TiRuPb2O6 (I4/m): finding the right strain along [001] under uniaxial stress for a target volume per atom

Take TiRuPb2O6 (I4/m). Which strain along [001] under uniaxial stress gives it a volume per atom of 12.21 Å³, to within 0.01 Å³? We'll find out by running r2SCAN in the unnamed plane-wave code. The choices are -1.6, -0.8, 0, +0.8 and +1.6 %. Those are the only settings we can run.

The first run is at 0 %, and it gives 12.24 Å³. Right now we are too high. Here is the physics: stretching a crystal usually gives it more volume. That points to -1.6 %. The result is 12.18 Å³.

A linear estimate from the last two runs says about -0.80 %. Closest available is -0.8 %. It gives 12.21 Å³. That is inside the tolerance. We end the search after three runs.

Let's put all the runs in one table, first to last.

| strain (%) | volume per atom (Å³) |
|---|---|
| 0 | 12.24 |
| -1.6 | 12.18 |
| -0.8 | 12.21 |